Here is the search for a substitution energy of 7.4 eV, within 0.2 eV, among 9 point defects in crystals that contain nitrogen. Each candidate was calculated in turn with PBEsol in VASP. I have listed the change in volume per atom for every candidate below, as known from earlier calculations.

| candidate | crystal structure | defect | change in volume (%) |
|---|---|---|---|
| Hf2TiCN2 | P-3m1 | Zr-doped, cell of 24 atoms | 0.4 |
| HfWN2 | P-6m2 | O-doped, cell of 36 atoms | 0.3 |
| Li3BN2 | I4_1/amd | C-doped, cell of 24 atoms | 2.9 |
| AlN | rock salt | Si-doped, cell of 54 atoms | 0.6 |
| Hf2NbCN2 | P3m1 | Zr-doped, cell of 24 atoms | 0.3 |
| Sc2GaN3 | P-3m1 | Al-doped, cell of 24 atoms | −0.8 |
| TaWCN | Pmm2 | P-doped, cell of 32 atoms | 2.5 |
| VRuCN | P3m1 | Sb-doped, cell of 32 atoms | 3.3 |
| Hf3Sn3N8 | R-3m | In-doped, cell of 28 atoms | 0.5 |

Among point defects in crystals that contain nitrogen, a larger change in volume per atom has mostly gone with a higher substitution energy in earlier results. That steered which candidate I picked next. I started with C-doped Li3BN2, which gave 4.2 eV. Too low, so I picked Sb-doped VRuCN, whose change in volume per atom of 3.3 % is larger. Its result was 7.3 eV. This one fits, and the search ended after two runs.